This search goes through 12 crystals of three elements to find one with a volume per atom of 22.4 Å³, within 0.9 Å³. The volume per atom is calculated with PBE in VASP, one candidate at a time.

Before starting, here is the mean atomic mass of each candidate, which is already known.

\begin{tabular}{lr}
\hline
candidate & mean atomic mass (u) \\
\hline
BaTa2Tl3 (P6/mmm) & 185.4 \\
Sr3CuH2 (P-62m) & 54.7 \\
HoSiI4 (P4/mmm) & 116.8 \\
In2TeH2 (I4/mmm) & 71.9 \\
Be3Te2S (Imm2) & 52.4 \\
BeCd2S3 (P-4m2) & 55.0 \\
Y3TaF2 (P-62m) & 80.9 \\
Si3SnO8 (Cmmm) & 27.6 \\
WH3Cl4 (I4/m) & 41.1 \\
YCuAs (P4/nmm) & 75.8 \\
TaWSi4 (P4/nmm) & 79.5 \\
BePtC3 (cubic perovskite) & 48.0 \\
\hline
\end{tabular}

Earlier results for crystals of three elements show that those with a higher mean atomic mass mostly have a larger volume per atom. We can use this to guide the choice.

As a first try, Sr3CuH2 gives 35.3 Å³. The value lies above the target. A crystal with a lower mean atomic mass is therefore next: WH3Cl4, whose mean atomic mass is 41.1 u. It gives 22.6 Å³. That value is close enough to the target of 22.4 Å³, and this crystal is the one the search was after. It took two runs.